Calculations with PBE in the unnamed plane-wave code determine at which uniaxial strain along z the volume per atom of GaCuSe2 (chalcopyrite) reaches 22.80 Å³ within 0.03 Å³. Runs exist for 0, +0.75, +1.5, +2.25 and +3 % and for no other setting.

At 0 %, the first run yields 22.64 Å³. Because stretching a crystal usually gives it more volume, a value that is too low calls for +1.5 %. This gives 22.98 Å³.

A linear estimate from the last two runs puts the target at about +0.71 %. The nearest setting available is +0.75 %, which gives 22.81 Å³. The target of 22.80 Å³ is thus met within tolerance, after three runs.